Calculations with PBE+D3(BJ), performed in GPAW 26.7.0, are used to find the share of Si replaced by B at which SiSe2 (Ibam) has a lattice parameter a of 5.6289 Å, allowing a deviation of 0.0200 Å. Calculations are available only at the settings 0, 8.33, 12.5 and 25 %.

The initial run is made at 25 % and gives 5.2113 Å. The result of the first run, made at an end of the range, is too low. Only settings on one side are left, and 8.33 % comes next, giving 5.7025 Å. The last two results, joined by a straight line, point to about 10.8 %. Since the nearest available setting is 12.5 %, the next run is made there. It gives 5.5889 Å. Although the target of 5.6289 Å lies between the results for 8.33 % and 12.5 %, which are adjacent settings, neither result is within the tolerance. Of the two, 12.5 % comes closest, giving 5.5889 Å. Interpolating linearly between them, the target would be reached at about 11.0 %.